### Which of the crystals that contain germanium has the wanted effective electron mass

Target: an effective electron mass of 0.30 mₑ, within 0.01 mₑ. Candidates: 9 crystals that contain germanium. Each is calculated in turn with PBEsol in GPAW 26.7.0. Below is the minimum direct gap for each candidate, as found in earlier calculations.

| candidate | structure | minimum direct gap (eV) |
|---|---|---|
| ScTaGe2O6 | Fm-3m | 1.65 |
| GeC2O6 | C222 | 4.05 |
| SiGe2SnO8 | Cmm2 | 1.72 |
| Ge3SnO8 | P2/m | 1.15 |
| Hf3GeO8 | P2/m | 2.43 |
| Ge2PbC3 | P3m1 | 0.76 |
| Mg4GeSnO8 | P2/m | 3.11 |
| Si3GeC2 | Cmc2_1 | 1.34 |
| Sr3GeSe | P3m1 | 0.54 |

In earlier results for crystals that contain germanium, minimum direct gap and effective electron mass mostly rise together. A candidate with a larger minimum direct gap is therefore expected to have a larger effective electron mass.

1. First: SiGe2SnO8. Result: 0.25 mₑ.
2. That is too low, so the next candidate has a larger minimum direct gap: Mg4GeSnO8, at 3.11 eV. It gives 0.31 mₑ.

The result lies within the tolerance, so this is the crystal being sought.